**KNbO3 (Amm2): volume per atom against biaxial strain in the (100) plane**

Search over biaxial strain in the (100) plane for KNbO3 (Amm2). Goal: volume per atom = 13.04 Å³ within 0.03 Å³. Runs: PBEsol, CP2K 2026.2. Runs are available only at -1, 0, +1 and +2 %.

The first calculation, at -1 %, gives 12.86 Å³. +1 % was chosen next because stretching a crystal usually gives it more volume and the value so far is too low. It gives 13.25 Å³.

Estimate by straight line: -0.1 %. Next run at 0 %: 13.05 Å³. This is within the tolerance around the target of 13.04 Å³, so the search ends here after three runs.

All runs described above, in the order they were made:

```
strain (%)  volume per atom (Å³)
-1                         12.86
1                          13.25
0                          13.05
```